Which of 12 crystals that contain cadmium has a band gap of 2.90 eV, within 0.09 eV? This was determined by calculating the band gap of one candidate at a time in VASP with mBJ. Prior to these calculations, the geometries were relaxed using another method, r2SCAN. The known values of mean atomic mass for all candidates are given in the following table.

```
candidate       structure  mean atomic mass (u)
MgHfCdGeO6             R3                  48.4
CdZnS2               Ima2                  60.5
Mg3Zn2CdS6             Pm                  42.4
CaCdSn2O6              R3                  48.6
MgZn4CdO6            P2/m                  41.2
ZnIn4CdSe8             C2                  90.6
Zn2Cd2TeSeS2           Pm                  78.3
Cd5SeS4              Imm2                  76.9
MgCd2O3                Cm                  49.5
Cd8Te5Se3              Pm                 110.9
CdSiP2              I-42d                  50.6
CdTe          zinc blende                 120.0
```

For crystals that contain cadmium, earlier results show that a higher mean atomic mass mostly goes with a smaller band gap. This was used to guide the choice.

1. For CaCdSn2O6, taken as the first candidate, 3.73 eV is obtained.
2. Too high a value is obtained, so the search moves to a higher mean atomic mass. Cd5SeS4, at 76.9 u, gives 2.32 eV.
3. The linear estimate based on the last two points gives a mean atomic mass of about 65.3 u. Among the candidates not yet calculated, CdZnS2 is closest at 60.5 u. It gives 2.94 eV.

This crystal is thus the one that was sought, found after three runs.